Which strain along [111] under uniaxial stress gives AlB3N4 (P-43m) the wanted density

For AlB3N4 (P-43m), the strain along [111] under uniaxial stress is varied until the density reaches 3.31 g/cm³, within 0.01 g/cm³. Each value comes from PBE in Quantum ESPRESSO 7.5. Settings available for runs: 0, +1.5, +3 and +4.5 %. Intermediate values are not covered.

We start at +1.5 % and obtain 3.35 g/cm³.

So far the result is too high. It is known that stretching a crystal usually lowers its density, so +3 % is the next setting to try. It gives 3.31 g/cm³. This matches the target of 3.31 g/cm³ within tolerance. The search stops after two runs.